We want the pressure that brings the lattice parameter a of ZnSb (Pbca) to 5.958 Å. A deviation of up to 0.010 Å is accepted. The runs use PBEsol, in VASP. We can only run the calculations at 0, 2, 4, 6 and 8 GPa.

Run one, at 0 GPa, returns 6.151 Å. So far the value is too high. Since pressure usually shortens the lattice parameters, the search moves to 4 GPa. The result is 6.021 Å. From the last two runs, a linear estimate gives roughly 5.9 GPa. The closest setting we can use is 6 GPa. There the value is 5.964 Å. That is close enough to 5.958 Å. The search stops after three runs.